Among 13 crystals that contain zirconium, which one has a maximum zone-centre phonon frequency without LO shift of 517.20 cm⁻¹, within 10.00 cm⁻¹? Calculations with SevenNet-0 in SevenNet 0.13.0 check one candidate at a time.

Each candidate has a known mean nearest-neighbour distance from earlier calculations. See the table.

```
candidate,mean nearest-neighbour distance (Å)
ZrInCN (P4/mmm),2.33
Zr2VCN2 (P-3m1),2.23
Sc2ZrPbO6 (R32),2.07
Sr2ZrHfS6 (P-3m1),2.66
Zr2HfTi3N6 (P3m1),2.19
Sr2CaZr2O7 (I4mm),2.19
KYZr2O6 (Amm2),2.17
ZrHfNb2O8 (P-4m2),2.05
LaZrFe4Si4 (C2/m),2.39
ZrHfSn2O6 (P4mm),2.10
ZrHfPb2O6 (Fm-3m),2.25
SrSc2ZrO6 (R32),2.07
Zr3Nb2N5 (R-3m),2.26
```

The rule for crystals that contain zirconium is simple. A larger mean nearest-neighbour distance mostly comes with a lower maximum zone-centre phonon frequency without LO shift. So mean nearest-neighbour distance guides the search.

The calculation for ZrHfNb2O8 comes first. It gives a maximum zone-centre phonon frequency without LO shift of 544.59 cm⁻¹.

Above the target. The next candidate, Sc2ZrPbO6, has a larger mean nearest-neighbour distance of 2.07 Å. It gives 685.45 cm⁻¹.

Sc2ZrPbO6 went the wrong way, against the rule of thumb. The mean nearest-neighbour distance alone does not decide the result. We continue. Since the value is too high, the next choice is Zr3Nb2N5, with a larger mean nearest-neighbour distance of 2.26 Å. The result is 536.07 cm⁻¹.

The result is above the target. We pick a crystal with a larger mean nearest-neighbour distance. This is ZrInCN, at 2.33 Å. It gives 512.01 cm⁻¹.

This crystal matches the target. The search ends.